We seek the pressure at which ZrO2 (fluorite) has a band gap of 5.370 eV, to within 0.006 eV, and we use HSE06@PBE in GPAW 26.7.0 to find it. A relaxation with PBE precedes these calculations and fixes the crystal structures. The calculations cover only the settings 0, 2.5, 5, 7.5 and 10 GPa.

We begin at 0 GPa and obtain 5.322 eV.

The search begins at one end of the available settings. The result lies below the target, which points the search inward. The run with 5 GPa follows and gives 5.384 eV.

The target lies between the results at 0 GPa and at 5 GPa, so we run next at 2.5 GPa, between the two. It gives 5.354 eV.

The search ends without a setting inside the tolerance. The results for 2.5 GPa and 5 GPa, which are adjacent, bracket the target 5.370 eV. Of these, 5 GPa comes closest and gives 5.384 eV. Interpolating linearly between them yields about 3.8 GPa for the target.